This entry records a search for the biaxial strain in the (001) plane that brings the density of In2CdSe4 (I-42m) to 5.396 g/cm³, with a tolerance of 0.010 g/cm³. Each run uses PBEsol in CP2K 2026.2. The settings open to calculation are limited to -2.4, -1.2, 0, +1.2 and +2.4 %.

At 0 %, the first calculation gives 5.501 g/cm³.

At this stage the result is too high. It is known that stretching a crystal usually lowers its density, so the search moved to +2.4 %, which gave 5.395 g/cm³. This lies within the tolerance, so the search ends here.